What biaxial strain in the (001) plane brings the maximum zone-centre phonon frequency without LO shift of GaAs (zinc blende) to 217 cm⁻¹? We accept anything within 1 cm⁻¹ and find it with GFN1-xTB calculations in tblite. The list of possible settings is short: -3, -2, -1 and 0 %. Nothing outside that list can be run.

We begin at 0 %, which gives 213 cm⁻¹. Since the first run sat at one end of the range and its value was already too low, there is only one direction left to go. So we move to -1 %, which gives 217 cm⁻¹. That is within the tolerance of the target, so the search ends here.